Of 14 crystals that contain zinc, one is sought whose band gap is 1.956 eV, within 0.100 eV. Runs use RPBE in SIESTA, one candidate after another. Crystal structures were relaxed with PBEsol before these calculations. Below are the candidates and their already known mean atomic mass.

| candidate | structure | mean atomic mass (u) |
|---|---|---|
| ZnSnO3 | R-3 | 46.4 |
| MgZn3Si2Sn2O12 | R3 | 35.3 |
| SrZn2Ge2 | I4/mmm | 72.7 |
| Ti3Zn2O8 | R-3m | 31.0 |
| Zn3AlInO6 | R3m | 39.4 |
| CaHfZnIr | F-43m | 119.0 |
| Zn3GaInO6 | R3m | 43.3 |
| ZnS | P3m1 | 48.7 |
| ZnFe2S4 | spinel | 43.6 |
| MnZn3 | P6_3/mmc | 62.8 |
| ZnPbTe2 | R-3m | 131.9 |
| Zn2AgH3O | P4/mmm | 36.8 |
| ZnPbS2 | R-3m | 84.2 |
| ZnCdO2 | P3m1 | 52.4 |

Among crystals that contain zinc, a higher mean atomic mass has mostly gone with a smaller band gap in earlier results. The search uses this as a guide, within crystals that contain zinc.

CaHfZnIr is calculated first and gives 0.000 eV. Below the target, so the search moves to a lower mean atomic mass. SrZn2Ge2, with 72.7 u, gives 0.000 eV. Since the value is too low, Ti3Zn2O8 is chosen for its lower mean atomic mass of 31.0 u. Its result is 2.021 eV. The crystal matches the target of 1.956 eV, so no further crystals need checking.